**Finding the share of Ga replaced by Al that gives Ga2Au (antifluorite) a chosen linear thermal expansion coefficient at 300 K**

Sought: the share of Ga replaced by Al at which Ga2Au (antifluorite) has a linear thermal expansion coefficient at 300 K of 13.6 ×10⁻⁶/K, within 0.2 ×10⁻⁶/K. Calculations with PBEsol in VASP 6.6.1. Runs are possible only at 0, 37.5, 50, 75 and 100 %.

At 0 %: 15.1 ×10⁻⁶/K. 50 % is tried next, as the first run, made at the outermost setting, came out too high and left settings on one side only. Result: 11.9 ×10⁻⁶/K.

By a straight line through the last two runs, the target lies at about 23 %. Run at 37.5 %, the nearest available: 13.5 ×10⁻⁶/K. The search is complete after three runs, as this result lies within tolerance.